# Finding the share of Pb replaced by Cd that gives PbF2 (fluorite) a chosen heat capacity at 300 K

We seek the share of Pb replaced by Cd at which PbF2 (fluorite) has a heat capacity at 300 K of 25.0 J/(K·mol of atoms), within 0.1 J/(K·mol of atoms). The calculations use PBEsol in VASP. The available settings are 0, 25, 75 and 100 %. No others can be used.

At 25 %, the first run yields 24.6 J/(K·mol of atoms). The result falls short of the target. We need a second point to see the trend. At 100 %, the value is 23.1 J/(K·mol of atoms). A linear estimate puts the target at about 5 %. The closest setting we can use is 0 %. This yields 25.0 J/(K·mol of atoms). This is close enough. The search is complete after three runs.